To find the share of Se replaced by S giving WSe2 (single layer) a band gap of 1.715 eV (tolerance 0.006 eV), a series of PBE calculations was carried out in FLEUR. Structural relaxation was carried out separately, with LDA, before these values were calculated. The settings open to calculation are limited to 0, 33.3, 50, 83.3 and 100 %.

At 100 %, the first calculation gives 2.001 eV. A value above the target from the first run, taken at an end of the range, leaves only one direction open. Next in that direction is 83.3 %, with a result of 1.910 eV. The last two runs, joined by a straight line, reach the target at approximately 48 %. The next run is therefore at 50 %, which gives 1.824 eV.

A linear estimate from the last two runs puts the target at roughly 8 %. The closest setting available is 0 %, and it gives 1.696 eV. With the target between the values found at 0 % and 50 %, the next run is made at 33.3 %, giving 1.727 eV. No setting meets the tolerance. The target of 1.715 eV lies between the results for the neighbouring settings 0 % and 33.3 %, but neither is close enough. The nearer is 33.3 %, with 1.727 eV, and a straight line between the two results reaches the target at about 20 %.